Which pressure brings the mean nearest-neighbour distance of ZnTe (zinc blende) to 2.5970 Å? We accept results within 0.0010 Å. Each run is done with LAMMPS 22 Jul 2025 at the bond-order level. Runs can be done at 0, 0.5, 1, 1.5 and 2 GPa and nowhere else. Any answer has to come from one of these settings.

The first run, at 0 GPa, gives 2.6106 Å.

The last result is too high. The relevant physics is that pressure usually brings the atoms closer together. 1 GPa lies on the side this suggests. Its result is 2.5964 Å.

That is within the tolerance of the target. The search ends here.

Interpolated between the runs, the setting for exactly 2.5970 Å is about 0.958 GPa.